**Finding a crystal with a chosen electron affinity among films that contain niobium**

The question here is which of 10 films that contain niobium has an electron affinity of 5.19 eV, within 0.07 eV. The electron affinity is calculated one candidate at a time with PBE in CP2K 2026.2. These calculations start from structures that had previously been relaxed with PBEsol.

The table below gives the band gap of the candidates, as obtained in earlier calculations.

| candidate | crystal structure | film | band gap (eV) |
|---|---|---|---|
| NbSeBr(001) | F-43m | 10.3 Å | 0.220 |
| Nb2O5(010) | Pmmn | 6.4 Å | 1.766 |
| ScNbO4(001) | P2/c | 7.6 Å | 2.765 |
| NbGaO4(010) | Cmmm | 13.4 Å | 1.879 |
| YNbO4(010) | C2/c | 5.5 Å | 4.083 |
| LaNbSi2O8(100) | I-4m2 | 3.4 Å | 1.210 |
| Sc2TaNbO8(001) | Immm | 6.8 Å | 3.131 |
| NbNO(001) | P2_1/c | 7.6 Å | 1.671 |
| Li2NbBiO6(11-20) | R-3 | 7.8 Å | 1.047 |
| NbBO4(110) | I4_1/amd | 6.6 Å | 2.701 |

The choice of candidates is guided by earlier results for films that contain niobium, in which a larger band gap mostly came with a smaller electron affinity.

The first candidate is YNbO4(010), and its electron affinity comes out as 2.96 eV. Since the value is too low, the next candidate is NbNO(001), with a smaller band gap of 1.671 eV. Its result is 5.12 eV. It matches the target of 5.19 eV within the tolerance, and the search stops after two runs.